The search covers 10 crystals of two elements. Isotopically pure lattice thermal conductivity at 300 K is calculated successively with r2SCAN in VASP 6.6.1 until a value within 8 W/(m K) of 53 W/(m K) is found.

Mean atomic mass of the candidates, known in advance:

```
candidate    structure  mean atomic mass (u)
AlP           P4_2/mnm                 28.98
CeO2          fluorite                 57.37
MgSe       zinc blende                 51.64
ZnO          rock salt                 40.69
Si5Sn             P3m1                 43.19
ZnTe          wurtzite                 96.49
AlN           wurtzite                 20.49
SiGe       zinc blende                 50.36
CdS           wurtzite                 72.23
MgTe         NiAs type                 75.95
```

Earlier results for crystals of two elements show that those with a higher mean atomic mass mostly have a lower isotopically pure lattice thermal conductivity at 300 K. This guides the choice of candidates.

The search starts with ZnTe, which gives 16 W/(m K).

The value is too low. MgTe, whose mean atomic mass is lower at 75.95 u, is calculated next and gives 3 W/(m K).

For MgTe, the deviation from the target increased despite the trend in mean atomic mass. The rule of thumb does not hold in every case. Since the value is below the target, CeO2 is chosen for its lower mean atomic mass (57.37 u). Result: 14 W/(m K).

Below target. A candidate with a lower mean atomic mass is taken: MgSe, mean atomic mass = 51.64 u, giving 30 W/(m K).

Linear estimate from the last two results: mean atomic mass ≈ 43.40 u. Nearest remaining candidate: Si5Sn (43.19 u), result 55 W/(m K).

The result matches 53 W/(m K), so this crystal is the one sought. The search ends after five runs.